### Picking out one of the crystals that contain copper by its minimum optical phonon frequency

We search 9 crystals that contain copper for a minimum optical phonon frequency of 121.1 cm⁻¹, within 3.0 cm⁻¹, calculating one candidate at a time with PBEsol in the unnamed plane-wave code. We already know the volume per atom of each candidate from previous calculations. The values are as follows.

```
candidate   structure  volume per atom (Å³)
TiNbCu         P4/nmm                  15.1
Al4CuIr          I422                  15.0
ZnCu2GeTe4      I-42m                  26.6
CuAg2PS4          I-4                  19.3
Ni6Cu2C         Fm-3m                  10.2
InCuPd2         P-6m2                  15.6
BeCu3O4         P-43m                   9.8
Al2CuAgTe4      I-42m                  28.3
CuW            P4/mmm                  13.6
```

Among crystals that contain copper, a larger volume per atom mostly goes with a lower minimum optical phonon frequency, according to earlier results. This guides our next pick.

We start with InCuPd2, whose minimum optical phonon frequency comes out at 85.9 cm⁻¹. Since the value lies below the target, we move to a smaller volume per atom and take Ni6Cu2C, at 10.2 Å³. It yields 122.2 cm⁻¹. That value matches the target, 121.1 cm⁻¹, and the search ends after two runs.